We want to find the biaxial strain in the (0001) plane at which the volume per atom of ScRuP (P-62m) reaches 14.693 Å³, within 0.030 Å³. To answer this, we run calculations with PET-OMAD-S in UPET. For this question, the available settings are -2, -1, 0, +1 and +2 %, and we cannot compute any values in between.

The first run, at 0 %, gives 14.542 Å³. So far the result is too low. We know that stretching a crystal usually gives it more volume. This points to +2 %, which yields 14.890 Å³. We fit a straight line to the last two runs and find the target at roughly +0.9 %. Running at +1 %, the nearest available setting, gives 14.711 Å³. Since the value is within the tolerance, the search ends.